It is to be found which of 14 crystals that contain tantalum reaches a longitudinal speed of sound of 4.60 km/s to within 0.10 km/s. For this, MACE-MPA-0 calculations in MACE are run on one candidate at a time. The following table gives the mean atomic mass, already known, for each candidate.

```
candidate	mean atomic mass (u)
TaNb2C3 (P-3m1)	67
TaNb2VC4 (R3m)	58
LaMg2TaO6 (C2/m)	46
TaVC2 (P-3m1)	64
TaWC2 (P4/mmm)	97
Ta2W3N5 (Cm)	98
TaW2N3 (Cm)	98
Ta5NbC2N (P1)	115
TaPtSi (half-Heusler)	135
TiTaNb2Co8 (R3m)	74
HfTaSiC (R3m)	100
Ta4NbMo3C4 (Pm)	96
TaAlPb2O6 (Fm-3m)	72
LuTaO4 (Pc)	70
```

In choosing candidates, use is made of earlier results for crystals that contain tantalum, in which a lower longitudinal speed of sound was mostly found where the mean atomic mass was higher.

1. A first calculation was made for TaNb2VC4, giving 7.98 km/s.
2. The last result lies above the target, which points to a crystal with a higher mean atomic mass. TaPtSi, at 135 u, produces 4.64 km/s.

This is the crystal that was looked for, and no further candidates are examined. In total, two runs were required.